Search of crystals of space group P4/nmm for a target density

The search covers 16 crystals of space group P4/nmm. Target: a density of 9.099 g/cm³, tolerance 0.300 g/cm³. Each candidate is calculated separately with PBE in VASP. Known mean atomic mass for all candidates:

```
candidate,mean atomic mass (u)
CaAgOF,46
VW,117
ZrPtP2,87
SrAgSeCl,77
YInN2,58
BaZnBiF,108
TiCd,80
CeAsS,82
LaCuSeO,74
CoAg,83
ZrVN,52
SrSiN2,36
YZnAsO,61
TiPdGe,76
TiNbC2,41
TiAu,122
```

Among crystals of space group P4/nmm, mean atomic mass and density mostly rise together in earlier results: a higher mean atomic mass goes with a higher density. The search uses this.

SrSiN2 is calculated first. Its density is 4.614 g/cm³. Since the value falls short of the target, CeAsS is chosen next for its higher mean atomic mass of 82 u. Result: 6.240 g/cm³. The result is below the target, so the next candidate has a higher mean atomic mass: VW, at 117 u. It gives 13.197 g/cm³. A straight line through the last two results places the target at a mean atomic mass of about 96 u. Of the remaining candidates, ZrPtP2 is nearest, at 87 u, and gives 8.890 g/cm³. This crystal satisfies the requirement, so no further candidates are checked. Total: four runs.